Out of 11 indium-doped crystals, one with a substitution energy of −0.4 eV is sought, within 0.1 eV. Each candidate is calculated in turn with PET-MAD-S 1.6 in UPET. The table below gives the change in volume per atom of every candidate, taken from earlier calculations.

| candidate | crystal structure | defect | change in volume (%) |
|---|---|---|---|
| GaPt6Sn | P4/mmm | In-doped, cell of 32 atoms | −0.006 |
| MgCdHgS3 | P3m1 | In-doped, cell of 24 atoms | −0.201 |
| Mg3Sb2 | P-3m1 | In-doped, cell of 30 atoms | 0.721 |
| Li2Ga4PtRh | R-3m | In-doped, +2% biaxial strain in the (0001) plane, cell of 32 atoms | 0.628 |
| Al3Ru2 | I4/mmm | In-doped, cell of 45 atoms | 1.192 |
| BaAu2SnS4 | C222_1 | In-doped, cell of 32 atoms | −0.605 |
| Cu3AuSn4 | P2/m | In-doped, cell of 32 atoms | −0.127 |
| CuAgHgSnS4 | I-4 | In-doped, cell of 32 atoms | −0.068 |
| Mg2Ge | antifluorite | In-doped, cell of 48 atoms | 1.276 |
| Nb6SnPb | Pm-3 | In-doped, cell of 32 atoms | 0.070 |
| SiGe2Sn | P-4m2 | In-doped, cell of 32 atoms | −0.168 |

Earlier results for indium-doped crystals show that those with a larger change in volume per atom mostly have a higher substitution energy. This guides the choice of the next candidate.

For a start, In-doped GaPt6Sn is taken. Its substitution energy is −0.2 eV. Too high. The search moves to a smaller change in volume per atom and takes In-doped SiGe2Sn (−0.168 %). Its result is 0.0 eV. For In-doped SiGe2Sn the value went the wrong way, contrary to the rule of thumb. The change in volume per atom alone does not decide the outcome, and the search continues. Since the value is too high, In-doped BaAu2SnS4 is chosen next for its smaller change in volume per atom, −0.605 %. It gives −0.4 eV. The result meets the target value −0.4 eV. This crystal is the one sought, found after three runs.